Using PBEsol in VASP 6.6.1, I searched for the biaxial strain in the (001) plane that brings the maximum atomic spin moment of Ti2NbVO8 (Cm) to 1.306 μB, within 0.005 μB. The available settings are -2, -1, 0, +1 and +2 %. No runs are possible between or beyond these values.

I began with a run at 0 % and got 1.328 μB. The value is too high, and one run alone does not show the direction. A second run at +1 % gave 1.354 μB. Following a straight line through the last two runs leads to about -0.8 %. The nearest available setting, -1 %, gave 1.306 μB. Since this lies within the tolerance, no further runs were needed. The search took three runs in total.